We ask at which pressure the density of RbPbI2Br (Pmmm) reaches 6.20 g/cm³, within 0.07 g/cm³. We answer this with PBE+D3(BJ) calculations in SIESTA. Calculations are available only at 0, 2, 4 and 8 GPa.

The initial setting is 4 GPa. It yields 5.70 g/cm³.

The result to date is too low. The next step follows from the fact that pressure raises the density. Setting 8 GPa gives 6.24 g/cm³. The result 6.24 g/cm³ at 8 GPa lies within the tolerance. The search ends after two runs.